We search 11 crystals of two elements for a minimum direct gap of 5.73 eV, allowing 0.20 eV. The minimum direct gap of each candidate is computed separately with vdW-DF3-opt1 in Quantum ESPRESSO.

Earlier calculations already provide the volume per atom for every candidate, listed here.

\begin{tabular}{lrr}
\hline
candidate & structure & volume per atom (Å³) \\
\hline
CaC2 & C2/m & 15.6 \\
HfS2 & CdI2 type & 21.8 \\
AlAs & wurtzite & 23.0 \\
AlN & rock salt & 8.3 \\
MgTe & R3m & 33.4 \\
ZrO2 & P2\_1/c & 11.7 \\
SnS2 & CdI2 type & 22.7 \\
ZnS & P6\_3mc & 19.3 \\
GeO2 & Pbca & 9.9 \\
CaF2 & fluorite & 13.2 \\
Sb2Te3 & P-3m1 & 33.0 \\
\hline
\end{tabular}

The choice is guided by earlier results for crystals of two elements: where the volume per atom is larger, the minimum direct gap is mostly smaller. First, HfS2: the result is 1.75 eV. Too low. The next choice is AlN, whose volume per atom of 8.3 Å³ is smaller, and its result is 5.59 eV. With this, the crystal that was looked for is found.